Aim: among 16 crystals that contain bismuth, find one with a minimum direct gap of 2.26 eV, within 0.07 eV. Candidates are calculated one by one with PBEsol in VASP. Earlier calculations give the following formation energy for the candidates.

| candidate | structure | formation energy (eV/atom) |
|---|---|---|
| NbPb2BiO6 | Amm2 | -1.710 |
| CsBiS2 | R-3m | -0.808 |
| NaSn2BiO6 | P4/mmm | -1.530 |
| GaAg2BiS4 | I-42m | -0.315 |
| TaNbBi2O8 | P2 | -2.268 |
| Si2Bi2O7 | Fd-3m | -1.988 |
| K2AgBiI6 | Fm-3m | -0.933 |
| InBiO3 | R-3 | -1.427 |
| ScAlBi2O6 | C2/m | -2.195 |
| LiTl2BiCl6 | P4/mmm | -1.132 |
| GaBiO3 | Cm | -1.627 |
| Bi2Se2O | P4/nmm | -0.681 |
| Al2Ga5BiO12 | R3 | -2.088 |
| TiPbBi2O6 | R3 | -1.770 |
| BaSrScBiO6 | R3 | -2.542 |
| In2BiSe4 | P4/nnc | -0.449 |

Earlier results for crystals that contain bismuth show that a higher formation energy mostly goes with a smaller minimum direct gap. This guides the choice of the next candidate. The first candidate, In2BiSe4, gives 1.64 eV. Since the value is below the target, LiTl2BiCl6 follows, with its lower formation energy of -1.132 eV/atom. It gives 1.52 eV. The result for LiTl2BiCl6 moved away from the target, against the rule of thumb. The formation energy is not all that counts. A lower formation energy should raise the result. Candidate TiPbBi2O6 (-1.770 eV/atom) gives 2.29 eV. The target was 2.26 eV, and this crystal meets it. Search stopped after three runs.